Finding the biaxial strain in the (001) plane at which Li2ZrO3 (C2/c) reaches a given density

The density of Li2ZrO3 (C2/c) depends on the biaxial strain in the (001) plane. We seek the setting that gives 4.306 g/cm³, within 0.020 g/cm³, using calculations with MACE-MPA-0+D3(BJ) in MACE. Runs may be carried out at -3, -1.5, 0, +1.5 and +3 %, and at no other settings.

The calculation at 0 %, our starting point, gives 4.203 g/cm³. Because stretching a crystal usually lowers its density, a result that is too low tells us on which side of the current setting to look. The next run uses −3 % and yields 4.410 g/cm³. A linear estimate from the last two results places the target near −1.5 %. We therefore run at −1.5 %, the nearest setting available, and obtain 4.304 g/cm³. The result therefore meets the target within the tolerance. In total, three runs were needed.